Locating a prescribed minimum direct gap within crystals that contain aluminium

Among 12 crystals that contain aluminium, the search looks for a minimum direct gap of 4.851 eV, allowing 0.100 eV. Each candidate is calculated separately with GLLB-SC in GPAW. All calculations start from structures relaxed earlier with PBEsol. The following table gives the mean atomic mass of each candidate, known before the search.

```
candidate     structure  mean atomic mass (u)
Sc8AlInN10         P4/m                    32
Al2GaInSbAs3       P2_1                    73
InAlSb2           I-42d                    96
AlAgO2             R-3m                    42
GaAl3As4          P-4m2                    56
AlGaCdTe4           I-4                   103
Al4GaInP6          C222                    40
AlGaAsP            P3m1                    51
Al2InSb3           P3m1                    89
AlInO3               R3                    38
ScAl3N4           Pm-3m                    23
ScAlGaInO6           Cm                    35
```

The search is guided by earlier results for crystals that contain aluminium, in which a higher mean atomic mass mostly came with a smaller minimum direct gap.

1. For ScAlGaInO6, the first candidate, the minimum direct gap is 4.999 eV.
2. The result exceeds the target. Next comes AlInO3, whose mean atomic mass is higher at 38 u. Result: 4.861 eV.

With this result inside the tolerance, the crystal is identified and the search is complete after two runs.